The runs below search for the biaxial strain in the (010) plane that gives Sr2HfTiO6 (Amm2) a band gap of 2.51 eV, allowing 0.01 eV either way. They were done with PBEsol in GPAW. Calculations exist at -2.4, -1.6, -0.8 and 0 %. Settings in between were not run.

The search starts at 0 %, where the result is 2.65 eV.

The search started at one end of the available settings. That first value is too high, so the remaining candidates all lie on one side, and -0.8 % comes next. Its result is 2.59 eV.

Following a straight line through the two most recent runs, the target would be met at roughly -1.87 %. At -1.6 %, the nearest setting, the result is 2.55 eV.

Drawing a straight line through the last two results puts the target near -2.40 %. The closest setting that can be used is -2.4 %, and it gives 2.51 eV.

Since this falls within the tolerance, the search is complete.